Calculations with TPSS in VASP 6.6.1, one candidate at a time, look for a minimum direct gap of 1.430 eV within 0.070 eV among 8 crystals of four elements. Structures were relaxed beforehand with HSE06. The candidates with their known mean atomic mass:

```
candidate   structure  mean atomic mass (u)
BaSrPb2O6        Imm2                 73.53
ZnHg2PbS4         R3m                100.25
ZrHf2TiO8        C2/m                 52.01
ZnCdSi2As4        I-4                 66.71
ZnHg2PbTe4        R3m                148.02
Ba2HfTiO6      P4/mmm                 59.70
ZnHg2PbSe4        R3m                123.71
CdCu2SiTe4      I-42m                 97.25
```

In earlier results for crystals of four elements, mean atomic masses and minimum direct gaps mostly move in opposite directions: a higher mean atomic mass usually means a smaller minimum direct gap. This guides the choice.

For BaSrPb2O6, the first candidate, minimum direct gap is 0.488 eV. Since the result falls short, the next pick has a lower mean atomic mass: ZrHf2TiO8 at 52.01 u, yielding 2.686 eV. A straight line through the last two results gives a mean atomic mass of about 64.31 u. The nearest candidate left, ZnCdSi2As4 with 66.71 u, gives 1.007 eV. A straight line through the last two results puts the target at a mean atomic mass of about 63.01 u. Nearest among those left is Ba2HfTiO6 (59.70 u), giving 2.090 eV. The results and the search rule point to a mean atomic mass between 59.70 u and 66.71 u. No untried candidate falls inside that range, so the search stops here. The closest was ZnCdSi2As4, at 1.007 eV.